The target is a density of states near the Fermi level of 1.19 states/eV per atom, with a tolerance of 0.03 states/eV per atom. There are 11 films that contain titanium to choose from. We calculate them one at a time, with PBEsol in VASP 6.6.1.

The next table shows one known value per candidate. It is the mean nearest-neighbour distance, taken from earlier calculations.

```
candidate        crystal structure                    film  mean nearest-neighbour distance (Å)
HfTiNi2Si4(100)                  –  8 Å, Hf at the surface                                 2.39
ZrTi4N5(001)                  Immm                  22.7 Å                                 2.08
ZrHfTi2N4(100)              I4/mmm                   6.6 Å                                 2.12
TiWO4(100)                  Pmn2_1                   7.1 Å                                 1.88
ZrTiN2(010)                   C2/m                   6.2 Å                                 2.05
TiAl5AgW2(010)                Fmm2                  13.5 Å                                 2.62
Ti3O5(001)                    Cmcm                  14.9 Å                                 1.90
TiTaSi2Ge2(110)               F222                   8.4 Å                                 2.54
TiW4(100)                     C2/m                   6.4 Å                                 2.59
TiAl2CoNi2(010)               Amm2                   8.1 Å                                 2.35
TiW(100)                      Cmmm                   6.3 Å                                 2.62
```

The mean nearest-neighbour distance is a good guide here. For films that contain titanium, earlier results show that a larger mean nearest-neighbour distance mostly means a higher density of states near the Fermi level. We choose candidates with this in mind.

1. The search starts at TiW(100). There the density of states near the Fermi level is 1.75 states/eV per atom.
2. The value lies above the target. The next candidate should have a smaller mean nearest-neighbour distance. ZrHfTi2N4(100) has 2.12 Å, and it gives 0.43 states/eV per atom.
3. A straight line through the last two results puts the target at a mean nearest-neighbour distance of about 2.41 Å. Of the remaining candidates, HfTiNi2Si4(100) comes nearest (2.39 Å), and it gives 0.38 states/eV per atom.
4. This step did not help. The result for HfTiNi2Si4(100) went the wrong way. The mean nearest-neighbour distance is only a rough guide. So we keep searching. Since the value lies below the target, we choose TiW4(100), a crystal with a larger mean nearest-neighbour distance (2.59 Å). It returns 1.20 states/eV per atom.

This crystal fits. The search is over.